The aim of this part was to find the biaxial strain in the (010) plane at which the mean nearest-neighbour distance of ZnCdSn4O10 (Amm2) reached 2.057 Å, within 0.001 Å. To answer this, calculations were run with MACE-MPA-0 in MACE. For this question, the available settings were -2, -1, 0, +1 and +2 %, and each run used one of these values.

The first setting tried was 0 %, and the result was 2.051 Å.
At this point the value was too low. From physics, stretching a crystal usually moves its atoms apart. Following this, +2 % was run next and gave 2.063 Å.
A straight line through the last two runs reached the target at about +1.0 %. The nearest available setting was +1 %, which gave 2.057 Å.
This was within the tolerance of the target, so the search ended.